Calculations with HSE06@PBE, performed in GPAW 26.7.0, are used to locate the biaxial strain in the (0001) plane at which SiC (P6_3mc) has a minimum direct gap of 4.229 eV, within 0.009 eV. The geometries were not optimised in these calculations but taken from an earlier relaxation with PBEsol. Within this study, a crystal can be computed at -3.6, -2.4, -1.2 and 0 % only.

The first run, at −2.4 %, gives 4.312 eV. Too high, then, though one run cannot tell which way to adjust. A second run at 0 % produces 4.409 eV. A linear estimate from the two most recent results points to roughly −4.5 %. The closest setting that can be used is −3.6 %, and it yields 4.233 eV. The value is acceptably close to 4.229 eV, and no further runs are required.

The following table summarises each of these runs in turn, from the first to the last.

| strain (%) | minimum direct gap (eV) |
|---|---|
| −2.4 | 4.312 |
| 0 | 4.409 |
| −3.6 | 4.233 |